### Search over strain along [0001] under uniaxial stress for the target transverse strain of Hg2TeSe (R3m)

At which strain along [0001] under uniaxial stress does the transverse strain of Hg2TeSe (R3m) reach −0.767 %, within 0.070 %? We answer this with PBE+D3 calculations in SIESTA. The available runs cover -2, -1, +1 and +2 % and no other settings.

The first run, at −2 %, gives 0.599 %.
The current result is too high, and a crystal that is stretched in one direction usually shrinks across it. The next run therefore uses −1 % and yields 0.310 %.
The last two runs, joined by a straight line, point to roughly +2.7 %. At +2 %, the nearest available setting, the result is −0.746 %.
This lies within the tolerance of the target, so the search ends here.